Calculations with PBEsol, run in VASP, can tell us at which biaxial strain in the (11-20) plane the mean nearest-neighbour distance of ScNbC2 (R-3m) comes to 2.1746 Å, within a tolerance of 0.0030 Å. Only the following settings can be computed: -3, -2, -1 and 0 %.

At −1 %, the starting point, the result is 2.2151 Å. It is known that stretching a crystal usually moves its atoms apart. Because the result obtained so far is too high, the next run uses −2 %, and it yields 2.1941 Å.

A straight line through the last two runs reaches the target at about −2.9 %. The nearest available setting is −3 %, which gives 2.1731 Å. The value now falls within the accepted range around the target, so the search is complete after three runs.